We search for the strain along [100] under uniaxial stress at which the band gap of Mg2Zn3O5 (Imm2) equals 1.65 eV within 0.01 eV, using PBE+D3(BJ) in SIESTA 5.4.2. The geometries are those obtained by relaxing each crystal with PBEsol. Runs can only be done at -2, -1, 0, +1 and +2 %. Nothing in between is available.

The first run, at 0 %, gives 1.61 eV. With the value too low and no trend from one run, the next calculation at −1 % gives 1.59 eV. A straight line through the two latest runs crosses the target at about +2.0 %. The run at +2 %, nearest to this, gives 1.65 eV. That is close enough to the target of 1.65 eV, so the search stops here after three runs.